The task is to find out at which pressure the lattice parameter a of MoB (I4_1/amd) equals 3.1073 Å, within 0.0009 Å, using calculations with SCAN+rVV10 in VASP. We can only run the calculations at the following settings: 0, 2, 4 and 6 GPa. Values in between are not available.

We start at 6 GPa and get 3.0886 Å.

Our result is too low, so we need to move the setting. We know that pressure usually shortens the lattice parameters. That points us to 2 GPa, which gives 3.1008 Å.

If we draw a straight line through the last two results, it hits the target at about -0.1 GPa. We run the nearest available setting, 0 GPa, and get 3.1071 Å.

Good, that lies within the tolerance of the target value. The search ends here.